# Crystals of space group R3m: screening for a given effective hole mass

Goal: find which of 11 crystals of space group R3m comes to an effective hole mass of 0.734 mₑ, within 0.030 mₑ. I ran r2SCAN in VASP 6.6.1, one candidate after another.

From earlier calculations I have the band gap for every candidate:

| candidate | band gap (eV) |
|---|---|
| Ge2TeSe | 0.613 |
| AlGa6As5P2 | 1.248 |
| Mg5Se2S3 | 3.407 |
| SiGe9 | 0.538 |
| CsKGe2I6 | 1.168 |
| Zn3CdTe3Se | 1.350 |
| Al2Ga3N5 | 2.785 |
| RbBrO3 | 4.268 |
| Ga4CdSb4Se | 0.374 |
| AlGa3SbAs3 | 0.657 |
| Ge3Sn2Te4Se | 0.530 |

Among crystals of space group R3m, a larger band gap has mostly gone with a larger effective hole mass in earlier results, so I let that guide which candidate to try. For AlGa6As5P2, the first one I calculated, the effective hole mass is 0.186 mₑ. To bring the value up I chose Mg5Se2S3, with a larger band gap (3.407 eV). It gives 0.794 mₑ. The linear estimate from the last two points gives a band gap of about 3.194 eV. Of the remaining crystals, Al2Ga3N5 comes closest at 2.785 eV, with 0.578 mₑ. After three runs, the search ends without a match. Going by the results so far and the rule I used to pick candidates, the crystal I am after should have a band gap between 2.785 eV and 3.407 eV, but none of the untried candidates falls in that range. The closest I got was Mg5Se2S3, at 0.794 mₑ.